At which biaxial strain in the (0001) plane does the in-plane stress of Si3Ge (P3m1) reach 2.102 GPa, give or take 0.500 GPa? Calculations with PET-OMat-S in UPET 0.3.1 can answer that. The possible settings are -2.4, -1.2, +1.2 and +2.4 %. Runs at other values are not an option.

We start at -2.4 % and get -5.176 GPa.

Physics gives a clear hint here, since more stretching needs more tensile stress. As the value so far is too low, the next step is +1.2 %, which yields 2.193 GPa. With this result inside the tolerance, the search is complete after two runs.